This section identifies which of 12 crystals that contain sulfur has a band gap of 1.4 eV, within 0.1 eV. We calculated candidates one by one with G0W0@LDA in ABINIT 10.8.3. We took the structures from earlier relaxations with PBE. The known mean atomic mass of every candidate is listed below.

\begin{tabular}{lr}
\hline
candidate & mean atomic mass (u) \\
\hline
Li2S (antifluorite) & 15.3 \\
BaS (CsCl type) & 84.7 \\
CaS (rock salt) & 36.1 \\
SnS2 (I-42d) & 60.9 \\
ZnCdSeS (P3m1) & 72.2 \\
CdZnS2 (P3m1) & 60.5 \\
Na2S (P6\_3/mmc) & 26.0 \\
Mg2TeS (P4/mmm) & 52.1 \\
Cd2SeS (P-4m2) & 84.0 \\
Al2CS (P3m1) & 24.5 \\
Ga2CS (P3m1) & 45.9 \\
ZnS (zinc blende) & 48.7 \\
\hline
\end{tabular}

The choice of candidates followed a trend from earlier results for crystals that contain sulfur. In these, the band gap mostly falls as the mean atomic mass rises.

1. CdZnS2 was calculated first. It gives 2.3 eV.
2. To lower the result, we chose Cd2SeS, whose mean atomic mass is higher (84.0 u). This gives 1.3 eV.

The result lies within the tolerance. This crystal is the one sought for a target of 1.4 eV, found after two runs.